Goal: the pressure at which the linear thermal expansion coefficient at 300 K of PbF2 (fluorite) reaches 12.2 ×10⁻⁶/K, within 1.0 ×10⁻⁶/K. Calculations use PBEsol in Quantum ESPRESSO 7.5. The choice is limited to 5, 10, 15 and 20 GPa. Runs at other settings are not possible.

Run 1, at 20 GPa: 4.3 ×10⁻⁶/K. Run one was at an extreme setting. The value was below the target. Only one direction is left to search. 10 GPa was tried next. Result: 9.9 ×10⁻⁶/K. The last two points on a straight line give about 5.9 GPa for the target. The run goes to 5 GPa, the nearest option, and gives 15.0 ×10⁻⁶/K. Result: no available setting fits. The target of 12.2 ×10⁻⁶/K falls between 5 GPa and 10 GPa. Neither result is within the tolerance. Best result: 10 GPa, with 9.9 ×10⁻⁶/K. A straight line between the two would hit the target near 7.7 GPa.